This entry records a search among 9 crystals of space group I4_1/amd for a minimum direct gap of 4.6 eV, within 0.2 eV. I run SCAN in VASP for one candidate at a time.

Below is the volume per atom of each candidate, taken from earlier calculations.

\begin{tabular}{lr}
\hline
candidate & volume per atom (Å³) \\
\hline
HfO2 & 13.668 \\
SnO2 & 13.595 \\
GeO2 & 10.363 \\
TlReS4 & 29.777 \\
NaReS4 & 27.644 \\
Si2Sn & 24.400 \\
AgReS4 & 25.533 \\
ZrO2 & 14.328 \\
SiO2 & 8.524 \\
\hline
\end{tabular}

Among crystals of space group I4_1/amd, a larger volume per atom has mostly gone with a smaller minimum direct gap in earlier results, so I let that guide which candidate to try.

The first candidate is HfO2, and its minimum direct gap comes out as 5.3 eV.

The result is too high. Next is ZrO2, whose volume per atom is larger at 14.328 Å³, and it gives 4.7 eV.

I stopped here, since this crystal fits the target of 4.6 eV.